## Search over the shear strain between [11-20] and [1-100] for a specified maximum zone-centre phonon frequency without LO shift in TaB2 (P6/mmm)

At what shear strain between [11-20] and [1-100] does the maximum zone-centre phonon frequency without LO shift of TaB2 (P6/mmm) reach 820 cm⁻¹, to within 2 cm⁻¹? This is answered with a series of PBE calculations in CP2K. Runs are possible at 0, +1.12, +2.25 and +3.38 % and at no other setting.

We start at 0 %, which gives 799 cm⁻¹. With the first run at the limit of the range giving too low a value, the remaining settings all lie on one side of it. Of these, +1.12 % is taken next. The result is 810 cm⁻¹. A linear estimate from the last two results puts the target at roughly +2.1 %, so the next run is at +2.25 %. It gives 821 cm⁻¹. The result is close enough to 820 cm⁻¹, and the search stops here after three runs.

Each run discussed in this section appears in the table below, listed in the order in which it was made.

```
strain (%)  max. phonon at Γ, no LO shift (cm⁻¹)
0                                            799
1.12                                         810
2.25                                         821
```